We wish to determine the biaxial strain in the (11-20) plane for which MgGeO3 (R32) has a density of 5.121 g/cm³, allowing a tolerance of 0.010 g/cm³. Each trial is a calculation with r2SCAN, carried out in VASP. The search is restricted to the settings at which runs can be performed, namely -1.6, -0.8, 0, +0.8 and +1.6 %.

The calculation at 0 %, our starting point, gives 5.013 g/cm³. As the value found so far is too low and stretching a crystal usually lowers its density, the search continues with −1.6 %. The result at this setting is 5.120 g/cm³. The result therefore meets the target within the tolerance. In total, two runs were needed.